# GeS (Pnma): adjusting number of layers to reach a required band gap

We seek the number of layers for which the calculated band gap of GeS (Pnma) equals 2.10 eV within 0.02 eV. All runs use HSE06 in VASP. The structures were not relaxed with the method used here but were obtained earlier with rVV10. For this question, the available settings are 1, 2, 3 and 4 layers only.

The search starts at 2 layers. The result there is 2.30 eV.

The value is above the target. Since a single point gives no direction, a second run follows at 3 layers. It gives 2.19 eV.

The direction was right, but the value is still short of the target. A run further along, at 4 layers, gives 2.11 eV.

This agrees with the target of 2.10 eV to within the tolerance, which ends the search after three runs.